### Screening films with (010) faces for a specified ionisation energy

Sought: one of 10 films with (010) faces with an ionisation energy of 8.7 eV, within 0.1 eV. Candidates are calculated one at a time with HSE06@PBE in GPAW 26.7.0. Before these calculations, each structure was relaxed with PBE. Earlier calculations give the band gap for each candidate, as follows.

\begin{tabular}{lrrr}
\hline
candidate & crystal structure & film & band gap (eV) \\
\hline
Al2GaAs3(010) & – & 12 Å, As at the surface & 1.70 \\
MgZn3O4(010) & Amm2 & 11.9 Å & 0.20 \\
SnS(010) & Pnma & 8.0 Å & 1.57 \\
Ga2InN3(010) & Imm2 & 20.0 Å & 1.63 \\
HfSnO4(010) & Cmmm & 13.8 Å & 3.51 \\
Al4GaAsP4(010) & Cm & 7.9 Å & 2.09 \\
LiNO2(010) & Imm2 & 12.9 Å & 3.81 \\
GaInN2(010) & Pmc2\_1 & 17.7 Å & 1.28 \\
BiSI(010) & Pnma & 8.3 Å & 2.88 \\
SiGeO4(010) & Cmmm & 12.4 Å & 3.89 \\
\hline
\end{tabular}

Among films with (010) faces, those with a larger band gap have mostly had a higher ionisation energy in earlier results, and the search uses this.

First candidate: MgZn3O4(010). Its ionisation energy comes out as 6.3 eV.

The value falls short of the target, so the next candidate has a larger band gap. Al4GaAsP4(010), at 2.09 eV, gives 6.1 eV.

The result for Al4GaAsP4(010) moved away from the target, against the rule of thumb, so band gap is not all that counts. As the value is too low, SiGeO4(010) is calculated next, its band gap being larger at 3.89 eV. The result is 9.2 eV.

Following a linear estimate, the target should lie at a band gap of about 3.60 eV. No remaining crystal is closer to this than HfSnO4(010), at 3.51 eV. Its result is 8.7 eV.

This is within the tolerance, and the search stops at this crystal after four runs.